Crystals that contain phosphorus with a prescribed minimum direct gap

Among 13 crystals that contain phosphorus, the one sought has a minimum direct gap of 2.14 eV, allowing 0.07 eV. Its minimum direct gap is obtained candidate by candidate with revPBE in FLEUR. The crystal structures had been relaxed with PBE before these calculations. Each candidate's mean atomic mass, known beforehand, is given in the following table.

```json
[
  {"candidate": "InP", "structure": "wurtzite", "mean atomic mass (u)": 72.90},
  {"candidate": "Al3As2P", "structure": "P3m1", "mean atomic mass (u)": 43.63},
  {"candidate": "Al2AsP", "structure": "R3m", "mean atomic mass (u)": 39.96},
  {"candidate": "Ga2AsP", "structure": "R3m", "mean atomic mass (u)": 61.34},
  {"candidate": "GaIn2P3", "structure": "P3m1", "mean atomic mass (u)": 65.38},
  {"candidate": "GaP", "structure": "zinc blende", "mean atomic mass (u)": 50.35},
  {"candidate": "YGaP2", "structure": "P-4m2", "mean atomic mass (u)": 55.14},
  {"candidate": "GaBP2", "structure": "R3m", "mean atomic mass (u)": 35.62},
  {"candidate": "BaMg2P2", "structure": "P-3m1", "mean atomic mass (u)": 49.58},
  {"candidate": "B6P", "structure": "R-3m", "mean atomic mass (u)": 13.69},
  {"candidate": "GaAlP2", "structure": "Pmn2_1", "mean atomic mass (u)": 39.66},
  {"candidate": "BaZnPF", "structure": "P4/nmm", "mean atomic mass (u)": 63.17},
  {"candidate": "Ga2AsP", "structure": "P-4m2", "mean atomic mass (u)": 61.34}
]
```

In earlier results for crystals that contain phosphorus, crystals whose mean atomic mass is higher mostly had a smaller minimum direct gap. The search follows this rule within the family.

For BaMg2P2, the first candidate, the calculation gives 1.86 eV. With the result too low, Al3As2P is chosen for its lower mean atomic mass of 43.63 u. It returns 2.10 eV. This is the crystal the search was looking for, found after two runs.